We search 10 crystals of space group P-3m1 for a Debye temperature of 585.5 K within 30.0 K. The Debye temperature of each candidate is calculated separately with PET-OMAD-S in UPET.

The table below gives the mean nearest-neighbour distance of each candidate. All values come from earlier calculations.

| candidate | mean nearest-neighbour distance (Å) |
|---|---|
| BaCd2P2 | 2.7555 |
| Ga3NiRu2 | 2.5305 |
| CsAu3Se2 | 2.6525 |
| BaCd2Sb2 | 2.9922 |
| Y3ZnTl2 | 3.1255 |
| VMoC2 | 2.1177 |
| BaCd2As2 | 2.8401 |
| Y3Zn2Ag | 3.0434 |
| Al2InNi3 | 2.4618 |
| Ti2VC3 | 2.1049 |

For crystals of space group P-3m1, earlier results link the mean nearest-neighbour distance to the Debye temperature. Those with a larger mean nearest-neighbour distance mostly have a lower Debye temperature. The search makes use of this trend.

The search starts with BaCd2Sb2, which gives 150.9 K.

This result is too low, so the next candidate should have a smaller mean nearest-neighbour distance. It is Al2InNi3, with a mean nearest-neighbour distance of 2.4618 Å, and gives 381.4 K.

Since the value is too low, VMoC2 is taken next for its smaller mean nearest-neighbour distance of 2.1177 Å. The result is 839.8 K.

By the search rule and the results so far, the wanted crystal should have a mean nearest-neighbour distance from 2.1177 Å to 2.4618 Å. Among the untried candidates, none has a mean nearest-neighbour distance in this range. The search therefore ends here. The closest result is 381.4 K, obtained for Al2InNi3.